**Electron affinity of Sn4TeSe3 (single layer) as a function of biaxial strain in its plane**

I ran LDA in GPAW to find the biaxial strain in its plane at which Sn4TeSe3 (single layer) reaches an electron affinity of 3.691 eV. The tolerance was 0.001 eV. The crystal structures had been relaxed beforehand with HSE06, a different method from the one used here. At the moment the only settings I can compute are 0, +0.75, +1.5 and +2.25 %.

Starting at 0 %, I got 3.688 eV. My first run sat at the very end of the available settings. Its value came out too low. So the search can only move in one direction. I ran +1.5 % next. The result is 3.734 eV.

The target is bracketed by 0 % and +1.5 %. A run at +0.75 %, between the two, gives 3.691 eV. This one is within the tolerance. The search is finished.